### A crystal with a chosen maximum zone-centre phonon frequency without LO shift among crystals of space group Amm2 that contain oxygen

Which of 14 crystals of space group Amm2 that contain oxygen has a maximum zone-centre phonon frequency without LO shift of 927.6 cm⁻¹, within 9.0 cm⁻¹? The maximum zone-centre phonon frequency without LO shift is calculated for one candidate at a time with PBE in the unnamed code.

The table lists the mean nearest-neighbour distance of every candidate, taken from earlier calculations.

| candidate | mean nearest-neighbour distance (Å) |
|---|---|
| Sr2HfTiO6 | 2.078 |
| CsLuTi2O6 | 1.989 |
| Hf2SnPbO6 | 2.090 |
| TaNb2AsO10 | 1.819 |
| CsLaZr2O6 | 2.213 |
| TaNb2BiO10 | 1.898 |
| ScTaPb2O6 | 2.053 |
| Zr2TiPb3O9 | 2.072 |
| CaTi2PbTeO5 | 2.057 |
| SrHf2PbO6 | 2.146 |
| VPb2SbO6 | 1.938 |
| VGe2SbO6 | 1.873 |
| SrCaHf2O6 | 2.122 |
| KYZr2O6 | 2.150 |

Among crystals of space group Amm2 that contain oxygen, a larger mean nearest-neighbour distance has mostly gone with a lower maximum zone-centre phonon frequency without LO shift in earlier results, and the search uses this.

1. The calculation for CsLaZr2O6, the first candidate, gives 688.8 cm⁻¹.
2. The last value is too low. A smaller mean nearest-neighbour distance points to TaNb2BiO10, at 1.898 Å, which gives 926.9 cm⁻¹.

This result lies within the tolerance, which identifies the crystal being searched for.